Which of 11 point defects in crystals that contain titanium has a defect formation energy of 1.4 eV, within 0.2 eV, was determined by calculating the defect formation energy of the candidates one by one with PBEsol in VASP. Below, the outward shift of the neighbours known from earlier calculations is tabulated for each of the candidates.

```
candidate   crystal structure                                                      defect  mean outward shift of neighbours (Å)
Hf2Ti2CN3              P4/mmm         N vacancy (next to 4 Hf and 2 Ti), cell of 31 atoms                                  0.07
HfTiNb2N4                Pmm2   N vacancy (next to 2 Hf, 2 Nb and 2 Ti), cell of 31 atoms                                  0.03
BaTiO3                   Amm2                                Ti vacancy, cell of 29 atoms                                  0.20
Ba2SrTi3O9               P4mm                   O vacancy (site 4 of 6), cell of 29 atoms                                  0.27
Ti2Al9W                P4/mmm                  Al vacancy (site 4 of 4), cell of 23 atoms                                 -0.02
TiSn3Se4S4               C2/m  Se-on-Sn antisite (next to 2 S and 4 Se), cell of 24 atoms                                 -0.06
Ba3ZrTi2O9               Cmm2                  O vacancy (next to 1 Ti), cell of 29 atoms                                  0.30
HfTi5N6                 P-3m1                  Ti vacancy (site 3 of 3), cell of 47 atoms                                  0.07
SrTiNi2Sb2                R3m                                Sr vacancy, cell of 23 atoms                                 -0.03
ZrHf2TiO8                  Pm         O vacancy (next to 3 Hf and 1 Zr), cell of 23 atoms                                  0.01
TiSiC2                    R3m                                Ti vacancy, cell of 27 atoms                                  0.03
```

Candidates were selected with the help of earlier results for point defects in crystals that contain titanium, which show that a larger outward shift of the neighbours mostly coincides with a higher defect formation energy.

1. The calculation for the O vacancy in Ba3ZrTi2O9, chosen as the first candidate, yielded 5.7 eV.
2. A crystal with a smaller outward shift of the neighbours was required, since the result was too high. For the N vacancy in Hf2Ti2CN3, with 0.07 Å, the calculation yielded 3.7 eV.
3. Since the value exceeded the target, the Al vacancy in Ti2Al9W, with a smaller outward shift of the neighbours of -0.02 Å, was calculated next, yielding 1.5 eV.

This crystal matches the target of 1.4 eV within the tolerance and was accordingly taken as the result of the search.